At which share of Mo replaced by W does the volume per atom of Mo (bcc) reach 16.45 Å³, within 0.01 Å³? I answer this with LAK calculations in VASP 6.6.1. In this workflow I am limited to the settings 0, 25, 50, 75 and 100 %.

Starting at 0 %, I get 16.33 Å³. Because the first run, at the end of the range, gave a value that was too low, I could only move in one direction. I chose 50 % and obtained 16.41 Å³. A linear estimate from the last two runs puts the target near 75 %, so I run at 75 %, the closest setting available. It gives 16.45 Å³. With that, the target is met and no further runs are needed.